The question here is at which pressure the change in volume per atom of TaC (rock salt) reaches -1.522 %, within 0.100 %. We answer it with PET-OMAD-S calculations in UPET 0.3.1. You can choose from 2.5, 5, 7.5 and 10 GPa. Other settings cannot be run.

To begin, we calculate at 7.5 GPa. The result is -2.300 %. We are below the target, but one run does not give us a slope. At 2.5 GPa, the next run gives -0.798 %. Drawing a straight line through the last two points puts the target near 4.9 GPa. We run at 5 GPa, the closest setting we can use, and get -1.562 %. This is within the tolerance of the target, so the search stops here.